Searching crystals that contain zinc for a crystal with a given minimum direct gap

Target: a minimum direct gap of 1.389 eV, within 0.070 eV, among 10 crystals that contain zinc. Each candidate is calculated with PBE in VASP 6.6.1, one after the other. Earlier calculations give the volume per atom of each candidate, listed below.

| candidate | structure | volume per atom (Å³) |
|---|---|---|
| ZnPb3Se2S2 | I4/mmm | 26.298 |
| ZnCdGeO4 | Pmma | 12.245 |
| MgHf2ZnO6 | Pmc2_1 | 11.456 |
| Zn2GeP2Br2 | C2 | 25.698 |
| MgZn2O3 | Imm2 | 12.308 |
| K2ZrZnO4 | F-43m | 22.528 |
| ZnPtO3 | Cmcm | 10.760 |
| Zn3Cd4S7 | Imm2 | 23.400 |
| Mg3Zn3N4 | P2/m | 12.409 |
| ZnCd3Te2Se2 | P3m1 | 31.318 |

The choice of candidate follows a trend from earlier results for crystals that contain zinc: where the volume per atom is larger, the minimum direct gap is mostly smaller. The search starts with Mg3Zn3N4, which gives 0.911 eV. Since the value is below the target, a crystal with a smaller volume per atom is chosen next. This is ZnPtO3, at 10.760 Å³, and it gives 1.383 eV. With this value inside the tolerance, the crystal is the one sought, and the workflow finishes after two runs.